The strain along [100] under uniaxial stress at which the minimum direct gap of AlGaInN3 (Cm) reaches 1.10 eV, within 0.01 eV, was determined from LDA calculations performed with CP2K. The atomic positions and cell parameters had been optimized with PBE before these calculations were performed. The search is limited to the values -2.4, -1.2, 0, +1.2 and +2.4 %, at which calculations can be performed.

At −1.2 %, a value of 1.31 eV was obtained. The value was too high. To establish the direction of the change, a further run was carried out at −2.4 %, which gave 1.38 eV. A linear estimate based on the last two results places the target near +2.4 %. The closest available setting is +2.4 %, at which 1.10 eV was obtained. Agreement within the tolerance was thereby reached after three runs, and the search was ended.